Out of 9 crystals that contain indium, we look for a crystal whose effective hole mass comes to 0.10 mₑ, allowing 0.02 mₑ. Its effective hole mass is computed candidate by candidate with PBE+D3(BJ) in VASP 6.6.1. The structures used here were not relaxed with the same method but had been relaxed beforehand with PBEsol.

Before the search begins, it helps to recall the band gap of each candidate, which earlier calculations have already provided. These values are given in the following table.

| candidate | band gap (eV) |
|---|---|
| AlIn2Sb2P (Cm) | 0.3 |
| AlInHgTe4 (I-4) | 1.0 |
| ZnIn2Te4 (I-4) | 0.9 |
| Al2Ga3InAs6 (P31m) | 0.5 |
| AlGaInAs3 (Imm2) | 0.5 |
| Al2GaInN4 (P-42m) | 1.9 |
| Al3InHg2Te8 (C2) | 0.9 |
| LiInAg6S4 (I222) | 1.1 |
| AlIn3Hg2Te8 (C2) | 0.7 |

In earlier results for crystals that contain indium, a larger band gap has mostly been accompanied by a larger effective hole mass. We use this trend to decide which of the candidates to examine.

The search begins with Al3InHg2Te8, which yields 0.21 mₑ.

Since the value lies above the target, we turn to a crystal with a smaller band gap, namely AlIn3Hg2Te8 with 0.7 eV, and obtain 0.16 mₑ.

That result is too high, so a crystal with a smaller band gap comes next: AlGaInAs3, whose band gap is 0.5 eV. It gives 0.10 mₑ.

With that, the search is over, since this crystal matches the target within the tolerance after three runs.